Finding the biaxial strain in the (0001) plane at which MoSnS4 (P-6m2) reaches a target volume per atom

Which biaxial strain in the (0001) plane gives MoSnS4 (P-6m2) a volume per atom of 19.08 Å³? We accept results within 0.06 Å³. The calculations use CP2K with LDA. We can only run the calculation at -2, -1, 0, +1 and +2 %. No other settings are available.

Our first calculation is at 0 %. It yields 18.76 Å³.

With the value too low, and knowing that stretching a crystal usually gives it more volume, we choose +1 %. This run gives 19.04 Å³.

That is within the tolerance, so the search stops here.